A search of hafnium-doped crystals that contain carbon for a prescribed substitution energy

The question considered here is which of 16 hafnium-doped crystals that contain carbon has a substitution energy of 0.34 eV, within 0.04 eV. The substitution energy is calculated for one candidate at a time with PET-OMat-S in UPET 0.3.1.

Listed below is the distance to the site's neighbours of each candidate, as found in earlier calculations.

| candidate | crystal structure | defect | mean distance to neighbours (Å) |
|---|---|---|---|
| VGaC2 | R3m | Hf-doped, cell of 28 atoms | 2.1635 |
| TiSi2C3 | P3m1 | Hf-doped, cell of 48 atoms | 2.1050 |
| TiWC | P3m1 | Hf-doped, cell of 27 atoms | 2.1895 |
| Ta3CN2 | Amm2 | Hf-doped, cell of 36 atoms | 2.2290 |
| TiTa3C4 | Pmmm | Hf-doped, cell of 32 atoms | 2.2643 |
| Zr2Ta5C7 | C2/m | Hf-doped, cell of 28 atoms | 2.2994 |
| ZrWC | P3m1 | Hf-doped, cell of 27 atoms | 2.2569 |
| ZrTaC2 | P-3m1 | Hf-doped, cell of 36 atoms | 2.3125 |
| Ti6TaVC4 | Cm | Hf-doped, cell of 24 atoms | 2.2236 |
| Zr4WC5 | R-3m | Hf-doped, cell of 40 atoms | 2.3080 |
| Ti5Al2C3 | R-3m | Hf-doped, cell of 40 atoms | 2.2534 |
| Ta2NbC2 | R-3m | Hf-doped, cell of 35 atoms | 2.2231 |
| Ti3VAl2C2 | P3m1 | Hf-doped, cell of 32 atoms | 2.2071 |
| TiTa2NbC4 | R3m | Hf-doped, cell of 32 atoms | 2.2594 |
| Ti3CN2 | Immm | Hf-doped, cell of 30 atoms | 2.1933 |
| ZrNbC2 | P4/mmm | Hf-doped, cell of 32 atoms | 2.2845 |

Within hafnium-doped crystals that contain carbon, earlier calculations show that a lower substitution energy mostly accompanies a larger distance to the site's neighbours. Candidates are chosen with this in mind.

1. The first calculation concerns Hf-doped TiTa2NbC4, and the result is −0.11 eV.
2. Being too low, this result points to a crystal with a smaller distance to the site's neighbours. The choice falls on Hf-doped Ti3CN2 (2.1933 Å), which yields 0.07 eV.
3. The value lies below the target. The search therefore turns to Hf-doped VGaC2, whose distance to the site's neighbours of 2.1635 Å is smaller, and obtains −0.57 eV.
4. For Hf-doped VGaC2, the value departs from the target rather than approaching it, which shows that the distance to the site's neighbours is not all that matters. The search goes on. Since the value is too low, Hf-doped TiSi2C3 is calculated next, its distance to the site's neighbours (2.1050 Å) being smaller. The result is 0.32 eV.

Since this result is within the tolerance, the crystal in question is the one looked for.